The target is a lattice parameter c of 4.76 Å ± 0.01 Å for NaNbSO2 (P4/mmm). The required pressure is found from SevenNet-0 runs in SevenNet. The accessible settings are restricted to 0, 5, 10, 15 and 20 GPa.

The first run, at 0 GPa, gives 4.98 Å.

Because pressure usually shortens the lattice parameters, a value that is too high points to 10 GPa. It gives 4.83 Å.

From a straight line through the last two points, the target lies near 14.7 GPa. The run at 15 GPa, closest to it, yields 4.76 Å.

This is within tolerance, and the search ends.